# Matching a target mean nearest-neighbour distance within crystals of two elements

Using PBE+D2 in Quantum ESPRESSO, we compute the mean nearest-neighbour distance of 13 crystals of two elements one by one until a candidate reaches 2.565 Å within 0.040 Å. For every candidate, the mean atomic mass is already known and appears in the table below.

```
candidate	structure	mean atomic mass (u)
SiO2	fluorite	20
ScAl3	Cu3Au type	31
Si5Ge3	P-43m	45
TiN	rock salt	31
SiO2	P3_221	20
ZrSi	Pnma	60
NbMo	CsCl type	94
MoN	P6_3mc	55
NiGe	CsCl type	66
Mg3Sb2	P-3m1	63
Mg4N	Pm-3m	22
AlN	wurtzite	20
AlN	rock salt	20
```

Earlier results for crystals of two elements show that those with a higher mean atomic mass mostly have a larger mean nearest-neighbour distance, and this guides the choice of candidates.

AlN (rock salt) comes first, with a calculated mean nearest-neighbour distance of 2.024 Å. This is too low, so we turn to a crystal with a higher mean atomic mass: Si5Ge3, with a mean atomic mass of 45 u, gives 2.361 Å. A straight line through the last two results puts the target at a mean atomic mass of about 60 u. Of the remaining candidates, ZrSi comes closest (60 u) and gives 2.586 Å. This crystal is therefore the one we look for, and the search ends.